## Target density of states near the Fermi level in crystals that contain lanthanum

Which of 12 crystals that contain lanthanum has a density of states near the Fermi level of 1.3 states/eV per atom, within 0.1 states/eV per atom? The density of states near the Fermi level is calculated with LDA in VASP 6.6.1, one candidate at a time. All structures come from an earlier relaxation with PBEsol. The mean atomic mass is known for every candidate. It is given below:

```json
[
  {"candidate": "La2CuO4", "structure": "I4/mmm", "mean atomic mass (u)": 58},
  {"candidate": "LaMnAs", "structure": "P4/nmm", "mean atomic mass (u)": 90},
  {"candidate": "LaCeMg2", "structure": "Heusler", "mean atomic mass (u)": 82},
  {"candidate": "La2FeO4", "structure": "I4/mmm", "mean atomic mass (u)": 57},
  {"candidate": "LaMnSi2", "structure": "Cmcm", "mean atomic mass (u)": 63},
  {"candidate": "LaCrGe3", "structure": "P6_3/mmc", "mean atomic mass (u)": 82},
  {"candidate": "La2Bi", "structure": "I4/mmm", "mean atomic mass (u)": 162},
  {"candidate": "LaGaAu", "structure": "P6_3/mmc", "mean atomic mass (u)": 135},
  {"candidate": "RbLaSi4", "structure": "Pmmm", "mean atomic mass (u)": 56},
  {"candidate": "LaNi2Ge2", "structure": "I4/mmm", "mean atomic mass (u)": 80},
  {"candidate": "La2PdO4", "structure": "I4/mmm", "mean atomic mass (u)": 64},
  {"candidate": "La2MgGe2", "structure": "P4/mbm", "mean atomic mass (u)": 89}
]
```

We rely on a trend seen in crystals that contain lanthanum. There, the density of states near the Fermi level is mostly higher when the mean atomic mass is higher. The trend applies only to crystals that contain lanthanum.

LaMnAs is calculated first and gives 0.8 states/eV per atom.

This is too low. The next candidate should have a higher mean atomic mass. LaGaAu, at 135 u, gives 0.7 states/eV per atom.

Contrary to the rule of thumb, LaGaAu moved the result away from the target. The mean atomic mass does not account for everything. More candidates follow. Since the result is too low, the next choice is La2Bi, with a higher mean atomic mass of 162 u. The calculation gives 1.4 states/eV per atom.

Its result lies within the tolerance of the target value, 1.3 states/eV per atom. This crystal is the one sought.